Finding the pressure that gives Li2O (antifluorite) a chosen mean nearest-neighbour distance

Which pressure gives Li2O (antifluorite) a mean nearest-neighbour distance of 1.8970 Å? A result within 0.0040 Å counts as a hit. Runs are made with PET-MAD-S 1.6 in UPET. Only a fixed set of settings is available. These are 0, 4, 8, 12 and 16 GPa.

The first run is at 0 GPa. It gives 1.9800 Å. The result so far is too high. We know that pressure usually brings the atoms closer together. So the next run uses 4 GPa. It gives 1.9522 Å. Draw a straight line through the last two results. It meets the target near 11.9 GPa. The closest setting we can use is 12 GPa, which gives 1.9060 Å. The last change helped, but not enough. We go on to 16 GPa, which gives 1.8868 Å. The target, 1.8970 Å, falls between the results for 12 GPa and 16 GPa. No setting lies between these two. Neither result is close enough. The best available is 12 GPa, which gives 1.9060 Å. Linear interpolation puts the target at about 13.9 GPa.